We have 14 crystals that contain nitrogen. We look for one with a density of states near the Fermi level of 0.292 states/eV per atom, within 0.020 states/eV per atom. Each candidate is calculated separately with PBE, using CP2K.

The table lists the volume per atom for each candidate. These values come from earlier calculations.

```
candidate          volume per atom (Å³)
Ru2N (R-3m)                        11.3
Zr4HfN5 (C2/m)                     12.1
Ti5CN4 (I4/m)                       9.7
AlInSbN (R3m)                      22.5
ZrHf2TiN4 (I-4m2)                  11.4
ZrNbN2 (P-6m2)                     11.5
RbWN2F (P4/mmm)                    14.0
TiWN2 (P4/mmm)                      9.8
AlGa3PN3 (P3m1)                    13.6
Ta2NbCN2 (P3m1)                    11.1
Ga2InSbN2 (Imm2)                   17.8
TiSiGe2N4 (I-4)                    13.6
Zr3InN4 (Pm-3m)                    12.7
Ta5WN3 (Cm)                        13.2
```

To choose, we look at earlier results for crystals that contain nitrogen. There, a lower density of states near the Fermi level mostly goes with a larger volume per atom.

1. The first candidate is Zr4HfN5. Its density of states near the Fermi level comes out as 0.337 states/eV per atom.
2. We are too high. A crystal with a larger volume per atom should help. Zr3InN4 has 12.7 Å³ and gives 0.298 states/eV per atom.

This is the crystal sought. We found it after two runs.